### Density of SnSe (GeS type) as a function of pressure

The pressure at which SnSe (GeS type) has a density of 10.3 g/cm³ (tolerance 0.2 g/cm³) is determined from a series of PBEsol calculations with the unnamed plane-wave code. Calculations are available only at -1, 0, 1.8, 4.2, 9, 18, 30, 45 and 60 GPa.

Run 1: 1.8 GPa, result 7.0 g/cm³.

The result is too low. The next setting, 4.2 GPa, was taken on the side indicated by the fact that pressure raises the density. It gave 7.2 g/cm³.

By a linear estimate from the two latest runs, the target lies at about 41.4 GPa. The run is made at 45 GPa, the nearest possible setting, and gives 9.6 g/cm³.

A straight line through the last two runs reaches the target at about 56.9 GPa. The nearest available setting is 60 GPa, which gives 10.3 g/cm³.

This satisfies the tolerance for the target value 10.3 g/cm³, and the search ends after four runs.